### Adjusting biaxial strain in the (0001) plane in GaAlN2 (R-3m) until the strain normal to the plane matches the target

I want to find the biaxial strain in the (0001) plane at which the strain normal to the plane of GaAlN2 (R-3m) reaches -0.53 %, within 0.06 %, using PET-MAD-S 1.6 calculations in UPET 0.3.1. My runs have to be done at one of -2, -1, +1 and +2 %.

At -1 % the result is 0.29 %. So far the result is too high. I know that a crystal that is stretched in a plane usually gets thinner across it, so the next setting to try was +2 %. It gave -0.54 %. That matches -0.53 % within tolerance. Done.